Which of 12 crystals that contain copper has an elastic constant C13 of 48 GPa, within 3 GPa? To answer this, the elastic constant C13 is calculated with PET-MAD-S 1.6 in UPET for one candidate after another. Previous calculations provide the formation energy for all candidates, summarised here.

| candidate | structure | formation energy (eV/atom) |
|---|---|---|
| LiLaCu2P2 | P-3m1 | -0.91 |
| Al4Cu3Pt | P4/mmm | -0.39 |
| Al4CuW | I4/mmm | -0.11 |
| Cu5SeS4 | R3m | -0.28 |
| NbCu6Mo | P-6m2 | 0.25 |
| Al6Cu2Ru | P-3m1 | -0.27 |
| Cu2HgPbS4 | I-42m | -0.31 |
| InCuAgAu | P3m1 | 0.09 |
| Al3CuAg | P3m1 | -0.05 |
| CuSn | NiAs type | 0.02 |
| Sc4Zn2CuIr | R-3m | -0.58 |
| CuAgCl2 | P4/mmm | -0.47 |

The selection is guided by a trend seen in earlier results for crystals that contain copper: a higher formation energy mostly comes with a higher elastic constant C13. A first calculation for Al3CuAg gives an elastic constant C13 of 59 GPa. The result is above the target. We therefore move to a crystal with a lower formation energy, namely Al6Cu2Ru (-0.27 eV/atom), which gives 65 GPa. Against expectation, Al6Cu2Ru lies further from the target. The formation energy alone does not decide the outcome, so the search goes on. Since the value is too high, the next choice is CuAgCl2, with a lower formation energy of -0.47 eV/atom. The result is 46 GPa. This crystal meets the requirement, and the search ends here.